## Picking one of the crystals of space group Cmmm that contain oxygen by its density

Among 13 crystals of space group Cmmm that contain oxygen, which one comes to a density of 3.2 g/cm³, within 0.3 g/cm³? To find out, PBE calculations are run in VASP 6.6.1, one crystal at a time.

For every candidate the mean atomic mass is known in advance. It is given in the table below.

```
candidate  mean atomic mass (u)
Li4TaO                       37
BaZr2O5                      50
BaZr2O3                      61
TeO5                         35
Mg2Ga2O3                     34
Mg2O                         22
LiTa3O4                      77
Hf3SiO8                      58
Li2AlO                       14
HfSiO4                       45
SrAl2O2                      35
Ga2O                         52
Be2H3O                        6
```

For crystals of space group Cmmm that contain oxygen, earlier results suggest that mean atomic mass and density rise together: a higher mean atomic mass usually means a higher density. This is how the candidates are chosen.

First calculated: HfSiO4, giving 7.2 g/cm³. Since the value lies above the target, we take Mg2O, whose mean atomic mass is lower at 22 u. Its result is 1.8 g/cm³. A linear estimate through the last two points gives a mean atomic mass of about 28 u. The remaining crystal closest to that is Mg2Ga2O3, at 34 u. It comes out at 3.2 g/cm³. So this crystal meets the target 3.2 g/cm³, and no further candidates need to be checked.